# Which strain along [001] under uniaxial stress gives CdS (zinc blende) the wanted volume per atom

The aim is the strain along [001] under uniaxial stress at which the volume per atom of CdS (zinc blende) comes to 25.358 Å³, within 0.007 Å³. The runs use r2SCAN in GPAW. The accessible settings are limited to -2, -1, 0, +1 and +2 %.

The search starts at 0 %, which gives 25.304 Å³. The current value is too low, and stretching a crystal usually gives it more volume. This points to +2 % as the next setting. It gives 25.372 Å³. Since the target falls between the values at 0 % and +2 %, the run at +1 %, between them, comes next and gives 25.339 Å³. Between +1 % and +2 % the result crosses 25.358 Å³, yet neither setting falls within tolerance. The nearer of the two is +2 %, giving 25.372 Å³. Interpolating linearly between them gives about +1.6 % for the target.